At which thickness of a film with (110) faces does the mean nearest-neighbour distance of AgGaS2 (I-42d) reach 2.284 Å, within 0.002 Å? This was determined by PBE calculations in VASP. Calculations are available only at 4.1, 6.1, 8.2 and 10.2 Å.

The value obtained at 6.1 Å, the starting point, is 2.305 Å. A second run at 8.2 Å is needed to find the direction, since the value so far is too high. It returns 2.318 Å.

The last step went in the wrong direction, so the next run is made on the other side, at 4.1 Å, giving 2.285 Å. This result is close enough to the target, within the stated tolerance, and the search ends at this point.